Of 10 crystals that contain beryllium, one is sought whose maximum zone-centre phonon frequency without LO shift is 517 cm⁻¹, within 7 cm⁻¹. Runs use r2SCAN in VASP, one candidate after another. Earlier calculations give the mean nearest-neighbour distance of each candidate, as listed below.

| candidate | structure | mean nearest-neighbour distance (Å) |
|---|---|---|
| BeSnP2 | I-42d | 2.278 |
| BeSnAs2 | I-42d | 2.364 |
| BeSnSb2 | I-42d | 2.561 |
| MgBeHg2Te4 | P3m1 | 2.687 |
| ZrBeSi | P6_3/mmc | 2.372 |
| BeHgS2 | R3m | 2.202 |
| MgBeCd2Te4 | P3m1 | 2.683 |
| HfBe2 | P6/mmm | 2.352 |
| LaBe | CsCl type | 3.129 |
| BaBe2As2 | I4/mmm | 2.549 |

In earlier results for crystals that contain beryllium, the maximum zone-centre phonon frequency without LO shift was mostly lower where the mean nearest-neighbour distance was larger. This rule, limited to crystals that contain beryllium, informs the selection. The search starts with MgBeHg2Te4, whose maximum zone-centre phonon frequency without LO shift comes out at 451 cm⁻¹. Too low. The next candidate should have a smaller mean nearest-neighbour distance, so BaBe2As2 (2.549 Å) is tried. It gives 519 cm⁻¹. This is the crystal that was looked for, so the search ends here.